At which pressure does the density of Ca2OF2 (Cmmm) come to 3.10 g/cm³, to within 0.01 g/cm³? Calculations with PBE+D3 in CP2K are used to answer this. Calculations are available only at the following settings: 0, 1.5, 3 and 4.5 GPa.

Starting at 0 GPa, the value obtained is 3.01 g/cm³. So far the result is too low. It is known that pressure raises the density. The search therefore moves to 3 GPa, which yields 3.17 g/cm³.

The straight line defined by the last two runs meets the target at approximately 1.7 GPa. The next run is therefore made at 1.5 GPa, the nearest available setting, giving 3.10 g/cm³. This value meets the target of 3.10 g/cm³ within the tolerance, which concludes the search.

A complete list of the runs, arranged in the order in which they were made, is given in the table below.

| pressure (GPa) | density (g/cm³) |
|---|---|
| 0 | 3.01 |
| 3 | 3.17 |
| 1.5 | 3.10 |